Tuning the minimum direct gap of GaN (wurtzite) by biaxial strain in the (0001) plane

Goal: a minimum direct gap of 2.14 eV for GaN (wurtzite), within 0.02 eV, by choice of biaxial strain in the (0001) plane. The runs are done with LAK in VASP 6.6.1. The choice of settings is limited to 0, +0.8, +1.6 and +2.4 %.

Starting at 0 % gives 2.51 eV. The first result, taken at an end of the range, was too high. This leaves only one direction open. Running with +1.6 % gives 2.26 eV. The linear estimate from the last two runs is about +2.37 %. We use the closest setting, +2.4 %, and get 2.14 eV. The result lies within the tolerance, and the target of 2.14 eV is met after three runs.

For reference, the runs described so far appear below in the order they were made.

```
strain (%)  minimum direct gap (eV)
0                              2.51
1.6                            2.26
2.4                            2.14
```